**Target maximum atomic spin moment of SrCaRu2O6 (I-42m): scan in pressure**

This section finds the pressure giving SrCaRu2O6 (I-42m) a maximum atomic spin moment of 0.792 μB, within 0.009 μB, using PBEsol calculations in Quantum ESPRESSO. The permitted settings are 0, 4, 8 and 12 GPa. No other values can be requested.

Starting value: 0.727 μB at 8 GPa.

Below target, direction unknown. Next run at 4 GPa: 0.791 μB. That lies within the tolerance, so no further runs are made.